Target: a bulk modulus of 223.42 GPa, with a tolerance of 7.00 GPa. Candidates: 10 crystals of space group P31m that contain nitrogen. Each is calculated in turn with MACE-MPA-0 in MACE. From earlier calculations, the formation energy of each candidate is already known:

| candidate | formation energy (eV/atom) |
|---|---|
| Sc2AlGa3P5N | -0.52 |
| TaNbN | -0.89 |
| In6P5N | -0.15 |
| In6Sb5N | -0.04 |
| ScGa3In2N6 | -0.47 |
| Hf3WMo2C3N3 | -0.56 |
| NbAlN | -0.65 |
| In6As5N | -0.17 |
| Al5GaN6 | -1.31 |
| Al2Ga3InAs3N3 | -0.37 |

We choose candidates with one rule in mind: in earlier results for crystals of space group P31m that contain nitrogen, those with a higher formation energy mostly had a lower bulk modulus.

1. For ScGa3In2N6, the first crystal calculated, the bulk modulus is 112.69 GPa.
2. Because the result is too low, TaNbN is calculated next. Its formation energy of -0.89 eV/atom is lower, and it yields 279.00 GPa.
3. A straight line through the last two results puts the target at a formation energy of about -0.75 eV/atom. Of the remaining candidates, NbAlN comes closest, with -0.65 eV/atom, and gives 227.58 GPa.

The value is within the tolerance, so the search ends with this crystal after three runs.